Adjusting the thickness of a film with (110) faces to set the density of states near the Fermi level of MnNi (P4/mmm)

In this section, the thickness of a film with (110) faces was sought at which the density of states near the Fermi level of MnNi (P4/mmm) reached 0.581 states/eV per atom to within 0.004 states/eV per atom. The runs were made with PBE in Quantum ESPRESSO. Calculations could be performed at 6.2, 8.3, 10.4 and 12.5 Å, and at these settings alone.

A first run was made at 10.4 Å. It gave 0.571 states/eV per atom. As the result lay below the target and the direction was not yet known, a second run was made at 12.5 Å. This gave 0.556 states/eV per atom.

Since the last step had gone in the wrong direction, 8.3 Å, on the other side, was taken next. It gave 0.580 states/eV per atom. Since the value was within the tolerance, the search concluded, having required three runs in all.